Which of 9 crystals of the CdI2 type has a maximum zone-centre phonon frequency without LO shift of 265 cm⁻¹, within 20 cm⁻¹? We answer this by calculating candidates one by one with PBEsol in GPAW. Earlier calculations provide the mean nearest-neighbour distance of each candidate, and we list these values here.

\begin{tabular}{lr}
\hline
candidate & mean nearest-neighbour distance (Å) \\
\hline
Co2Pd & 2.4676 \\
V2C & 2.0114 \\
Nb2C & 2.1774 \\
Al2Ga & 2.8520 \\
Ta2C & 2.1802 \\
Al2Pt & 2.6062 \\
CoCu2 & 2.4822 \\
Ta2B & 2.2394 \\
Al2Ni & 2.4573 \\
\hline
\end{tabular}

In earlier results for crystals of the CdI2 type, the mean nearest-neighbour distance and the maximum zone-centre phonon frequency without LO shift mostly move in opposite directions, those with a larger mean nearest-neighbour distance having a lower maximum zone-centre phonon frequency without LO shift. We follow this trend in choosing.

A first calculation for Nb2C yields a maximum zone-centre phonon frequency without LO shift of 635 cm⁻¹. The value lies above the target, so the next candidate should have a larger mean nearest-neighbour distance. We choose Al2Pt (2.6062 Å) and obtain 384 cm⁻¹. Joining the two most recent results by a straight line, the target should lie at a mean nearest-neighbour distance of roughly 2.8095 Å. We therefore try Al2Ga (2.8520 Å) and obtain 272 cm⁻¹. This crystal is the one we were looking for, found after three runs.